At which strain along [1-100] under uniaxial stress does the volume per atom of TaSiC2 (P6_3mc) reach 12.65 Å³, within 0.02 Å³? Calculations with PBE in VASP answer this. The accessible settings are limited to 0, +1.5, +3 and +4.5 %.

At +1.5 %, the first result is 12.54 Å³. The value so far is too low. Since stretching a crystal usually gives it more volume, the next setting is +3 %, which gives 12.64 Å³. The target 12.65 Å³ is met within the tolerance, which ends the search after two runs.